## Looking through crystals of three elements for a given effective hole mass

I want to find which of 12 crystals of three elements has an effective hole mass of 0.593 mₑ, within 0.060 mₑ. I calculate the effective hole mass one candidate at a time with r2SCAN in GPAW. Below is the band gap of each candidate, taken from earlier calculations.

| candidate | band gap (eV) |
|---|---|
| RbNaH2 (P4/mmm) | 2.50 |
| Cd6TeSe5 (Cm) | 0.82 |
| Tl2CO3 (P6_3/mcm) | 0.84 |
| Al3AsP2 (P3m1) | 1.71 |
| CdPbS2 (P-4m2) | 1.41 |
| AlGaS2 (I4/mcm) | 0.38 |
| MgBrF (P6_3/mmc) | 4.63 |
| Pb2SbBr (P3m1) | 0.53 |
| Al6As5P (P3m1) | 1.76 |
| LaNbO4 (P-4m2) | 1.77 |
| Ca3SiO (Imma) | 0.35 |
| Zr2TeS3 (C2) | 1.49 |

Earlier results for crystals of three elements show that those with a larger band gap mostly have a larger effective hole mass. I use this to guide the choice. For LaNbO4, the first candidate, I get 6.373 mₑ. To bring the value down I go to a smaller band gap: Ca3SiO at 0.35 eV gives 0.104 mₑ. The last two results define a straight line that reaches the target at a band gap of about 0.46 eV. Of the candidates not yet calculated, Pb2SbBr (0.53 eV) is closest, and its result is 0.795 mₑ. The result is too high. Next is AlGaS2, whose band gap is smaller at 0.38 eV, and it gives 0.453 mₑ. The search did not reach 0.593 mₑ. Based on what I have computed and on the rule behind the search, the band gap should be somewhere between 0.38 eV and 0.53 eV. None of the untested candidates lies in that range. My closest result is 0.453 mₑ, which I obtained for AlGaS2.